For MgS (P6_3mc), the biaxial strain in the (0001) plane is to be found at which the volume per atom comes to 22.10 Å³ ± 0.05 Å³. Each setting is calculated with LDA in GPAW 26.7.0. The possible settings for a run are limited to -2.4, -1.2, 0, +1.2 and +2.4 %, so the answer has to be found among these values.

A first calculation at 0 % returns 21.84 Å³. The value so far is too low. Since stretching a crystal usually gives it more volume, the next run moves to +2.4 %, which gives 22.35 Å³. From the last two results a linear estimate of +1.2 % follows. The nearest available setting to this is +1.2 %, which gives 22.10 Å³. With this the target of 22.10 Å³ is met within the tolerance, and the search is complete.